Sought here is the biaxial strain in the (001) plane at which FeNi2Pt (Pmmm) attains a density of states near the Fermi level of 0.986 states/eV per atom, within 0.005 states/eV per atom, as calculated with PBEsol in SIESTA. At present, runs can be set up at -0.8, 0, +0.8 and +1.6 % only.

With the first setting, +0.8 %, the value is 1.058 states/eV per atom.

Since the value is too high and the direction is not yet known, a second run follows at 0 %, giving 1.017 states/eV per atom.

According to a straight line through the last two runs, about −0.60 % should meet the target. The run at −0.8 %, the closest setting, gives 0.986 states/eV per atom.

That is close enough to 0.986 states/eV per atom, so the search stops after three runs.